Among 9 crystals of three elements, one with a Fermi velocity of 4.144 ×10⁵ m/s is sought. The tolerance is 0.200 ×10⁵ m/s. Calculations use BLYP in SIESTA and cover one candidate per run. Each crystal structure was first relaxed with PBEsol. The present values were calculated afterwards. The table lists the known mean atomic mass of each candidate.

```json
[
  {"candidate": "ZrTiN2", "structure": "P-6m2", "mean atomic mass (u)": 42},
  {"candidate": "Ni2AgSn", "structure": "Heusler", "mean atomic mass (u)": 86},
  {"candidate": "Fe2CoNi", "structure": "P3m1", "mean atomic mass (u)": 57},
  {"candidate": "TiNb2Re", "structure": "P2/m", "mean atomic mass (u)": 105},
  {"candidate": "AlPd2Ge", "structure": "C222", "mean atomic mass (u)": 78},
  {"candidate": "TaNbMo2", "structure": "C2/m", "mean atomic mass (u)": 116},
  {"candidate": "ZrNb2Re", "structure": "P2/m", "mean atomic mass (u)": 116},
  {"candidate": "ZrMoN2", "structure": "P-6m2", "mean atomic mass (u)": 54},
  {"candidate": "NbAlRu2", "structure": "P4/mmm", "mean atomic mass (u)": 81}
]
```

Among crystals of three elements, a higher mean atomic mass mostly goes with a higher Fermi velocity. Earlier results show this. The search uses it as a guide.

TaNbMo2 is calculated first. It gives 6.999 ×10⁵ m/s. Since the value is too high, AlPd2Ge follows. Its mean atomic mass of 78 u is lower. The calculation gives 5.997 ×10⁵ m/s. The value lies above the target. So the next candidate should have a lower mean atomic mass. ZrTiN2 is chosen, at 42 u. Its result is 4.162 ×10⁵ m/s. This crystal matches the target of 4.144 ×10⁵ m/s. The search is complete after three runs.